Tuning the density of Nb2BiSbS4 (P-3m1) by biaxial strain in the (0001) plane

At which biaxial strain in the (0001) plane does the density of Nb2BiSbS4 (P-3m1) reach 6.255 g/cm³, within 0.010 g/cm³? We answered this with calculations using PBE in GPAW. The available runs are restricted to -1, -0.5, 0, +0.5 and +1 %, and intermediate settings were not computed.

The search began at +0.5 %, where the value is 6.146 g/cm³.
So far the result is too low. Because stretching a crystal usually lowers its density, the search continued with -0.5 % and obtained 6.250 g/cm³.
This is within the tolerance, which ends the search after two runs.